This search concerns HfNb2CN2 (P3m1): which biaxial strain in the (11-20) plane brings its volume per atom to 10.72 Å³, within 0.03 Å³? Each run is a calculation with PBEsol in VASP 6.6.1. Runs can be carried out at the following settings only: -2, -1, 0, +1 and +2 %.

The initial run at 0 % gives a value of 10.98 Å³. The value obtained is too high. Physically, stretching a crystal usually gives it more volume. The search accordingly proceeds to -1 %, with a result of 10.85 Å³. A straight line through the last two runs reaches the target at about -2.0 %. The nearest setting available is -2 %, which gives 10.71 Å³. Since this is within the tolerance, the search is closed, having taken three runs in total.